From a set of 11 crystals that contain tantalum, a crystal with a formation energy of -1.4178 eV/atom, within 0.1000 eV/atom, is to be found. For this, MACE-MPA-0 calculations in MACE are carried out on one candidate after another. Earlier calculations provide the mean nearest-neighbour distance for every candidate. These values are given in the following table.

| candidate | structure | mean nearest-neighbour distance (Å) |
|---|---|---|
| Li2TaNbO6 | Amm2 | 1.92 |
| Sr2TaBiO6 | P2_1/c | 2.16 |
| TiTaW2 | P4/mmm | 2.78 |
| Ta3NbCr8 | P3m1 | 2.56 |
| Ta3W4 | C2/m | 2.78 |
| ZrTa2NbSi3Ge | Pm | 2.57 |
| TaNb | R-3m | 2.84 |
| LaHf2TaO8 | I-4 | 2.02 |
| Ta2GeSnO8 | I-4 | 1.94 |
| TaPtIrW | Pmm2 | 2.77 |
| TaNbIn2O8 | P2 | 1.98 |

In earlier results for crystals that contain tantalum, the formation energies and mean nearest-neighbour distances mostly rise together: a larger mean nearest-neighbour distance goes with a higher formation energy. The search draws on this.

The first calculation concerns TaNb. Its formation energy comes out at 0.1618 eV/atom. This is above the target, so a crystal with a smaller mean nearest-neighbour distance is taken next. The choice is Ta3NbCr8, whose mean nearest-neighbour distance is 2.56 Å, and it gives -0.0959 eV/atom. Because the result lies above the target, the choice falls on a crystal with a smaller mean nearest-neighbour distance, namely Sr2TaBiO6 (2.16 Å). The calculated value is -2.6120 eV/atom. After three runs, the search ends without a crystal at the target of -1.4178 eV/atom. The results obtained and the search rule place the expected mean nearest-neighbour distance between 2.16 Å and 2.56 Å, but no candidate that remains untested lies in that range. The nearest value was recorded for Sr2TaBiO6, at -2.6120 eV/atom.